# Looking through nitrogen interstitials for the target defect formation energy

Task: among 10 nitrogen interstitials, locate one whose defect formation energy lies within 0.20 eV of −3.16 eV. Each candidate gets its own PET-MAD-S 1.6 calculation in UPET 0.3.1.

The table lists the maximum shift of a host atom of every candidate, taken from earlier calculations.

| candidate | crystal structure | defect | max. shift of a host atom (Å) |
|---|---|---|---|
| ScIrAs | P-62m | N interstitial, cell of 28 atoms | 0.40 |
| Al5GaAs3N3 | P3m1 | N interstitial, cell of 49 atoms | 0.33 |
| Be | hcp | N interstitial, cell of 37 atoms | 0.27 |
| Mg2AlB6 | P6/mmm | N interstitial, cell of 37 atoms | 0.24 |
| Al4Ag3 | I4/mmm | N interstitial, cell of 36 atoms | 0.36 |
| ScN | rock salt | N interstitial, cell of 33 atoms | 0.60 |
| Zr3N2 | R-3c | N interstitial, cell of 31 atoms | 0.12 |
| ZrTiN2 | R-3m | N interstitial, cell of 29 atoms | 0.68 |
| AlCu | R-3m | N interstitial, cell of 33 atoms | 0.19 |
| RhTe | NiAs type | N interstitial, cell of 33 atoms | 0.53 |

Among nitrogen interstitials, a larger maximum shift of a host atom mostly goes with a higher defect formation energy, according to earlier results. The search uses this to pick candidates.

Starting candidate the N interstitial in RhTe. Result: 2.63 eV.

Above target, so a smaller maximum shift of a host atom is next: the N interstitial in Zr3N2 (0.12 Å) gives −3.26 eV.

This is the crystal we want, and the search ends.